For BiSbTe2O2 (Cmmm), the pressure is to be found at which the lattice parameter a equals 7.39 Å within 0.01 Å. To this end, a series of calculations is performed in UPET with PET-OMat-S. Runs were possible at 0, 1.5, 3, 4.5 and 6 GPa only, and the discussion below is confined to these settings.

Beginning at 1.5 GPa, the first run returns 7.36 Å. At 0 GPa, the calculation gives 7.40 Å. This setting was selected because the preceding value was too low and because pressure usually shortens the lattice parameters. The deviation from the target is within the tolerance. The search is accordingly complete after two runs. Between the runs, interpolation gives about 0.38 GPa as the setting at which the value would be exactly 7.39 Å.